We want the mean nearest-neighbour distance of GaSe (single layer) to be 2.485 Å, within 0.005 Å, and vary the share of Se replaced by Te to get there. The calculations use CHGNet 0.3.0 in the chgnet package. The calculations are limited to 0, 16.7, 50, 83.3 and 100 %, and no other settings are possible.

The first run, at 50 %, gives 2.537 Å. That is higher than wanted, but from one run the direction is unclear. A run at 83.3 % gives 2.571 Å. That moved away from the target. Going the other way, to 0 %, gives 2.487 Å. That is close enough to the target 2.485 Å, and the search ends after three runs.